## Search among films with (100) faces for a target surface energy

Starting from 11 films with (100) faces, candidates were calculated one by one with r2SCAN in GPAW to find one with a surface energy of 1.72 J/m², within 0.06 J/m².

The mean nearest-neighbour distance of each candidate was known from earlier calculations and is listed below.

| candidate | crystal structure | film | mean nearest-neighbour distance (Å) |
|---|---|---|---|
| LiC(100) | Immm | 9.1 Å | 1.7168 |
| ZrTiSi2Ge2(100) | C2 | 8.7 Å | 2.5705 |
| AlGa4As5(100) | Imm2 | 4.0 Å | 2.3931 |
| NbAs2(100) | C2/m | 12.2 Å | 2.6198 |
| HfO2(100) | P4_2/nmc | 8.9 Å | 2.0545 |
| Cd2TeSe(100) | P4/nmm | 6.3 Å | 2.7250 |
| Al2BAsP2(100) | Imm2 | 5.5 Å | 2.1156 |
| NaAlGe(100) | P4/nmm | 6.2 Å | 2.7350 |
| RuB2(100) | Pmmn | 7.1 Å | 1.8803 |
| TaTe4(100) | P4/mcc | 13.3 Å | 2.8810 |
| Tl2CdGeTe4(100) | I-42m | 4.2 Å | 2.8750 |

Among films with (100) faces, a larger mean nearest-neighbour distance mostly went with a lower surface energy in earlier results, and the search made use of this.

First, AlGa4As5(100) was calculated, giving 0.60 J/m².

Since the value was too low, RuB2(100) was calculated next, as its mean nearest-neighbour distance of 1.8803 Å was smaller. The result was 2.71 J/m².

The straight line through the two latest results met the target at a mean nearest-neighbour distance of about 2.1209 Å, and Al2BAsP2(100), at 2.1156 Å, was the nearest candidate left. It gave 1.05 J/m².

From the last two results, a straight line pointed to a mean nearest-neighbour distance of about 2.0206 Å. The remaining crystal closest to this was HfO2(100), with 2.0545 Å. Its result was 1.75 J/m².

This crystal satisfied the target within the tolerance, and no further candidates were checked.